The question here is at which share of Se replaced by S the band gap of ThSeO (P4/nmm) reaches 1.54 eV, within 0.02 eV. I answered it with r2SCAN calculations in the unnamed plane-wave code. I should say that runs are possible at 0, 25, 50, 75 and 100 % and at nothing in between.

The first run, at 0 %, gave 1.23 eV. Next comes 25 %, with a result of 1.31 eV. The reason for this choice is that the first run, at an end of the available settings, gave a value that was too low, which leaves only one side open. A linear estimate from the last two runs gives about 97 %. The next run was therefore at 100 %, the nearest available setting, with a result of 1.53 eV. This result is close enough to 1.54 eV, so no further runs are needed. The search took three runs in total.